This search targets a mean nearest-neighbour distance of 2.986 Å, within 0.003 Å, for GeSb2Te4 (R-3m). The variable is the shear strain between [11-20] and [1-100], and PBE calculations in CP2K 2026.2 supply each value. We restrict the runs to 0, +1.8, +3.6 and +5.4 %, and no intermediate settings are computed.

We begin at 0 % and obtain 3.035 Å. With the first run at the edge of the range and its value too high, every remaining candidate lies on one side. The search turns to +1.8 % and obtains 3.015 Å. A linear estimate places the target at about +4.4 %. Taking the nearest available setting, +3.6 %, we obtain 3.001 Å. Drawing a straight line through the two latest results puts the target near +5.5 %. At +5.4 %, the closest setting on offer, the result is 2.984 Å. The value now falls within the tolerance, which ends the search after four runs.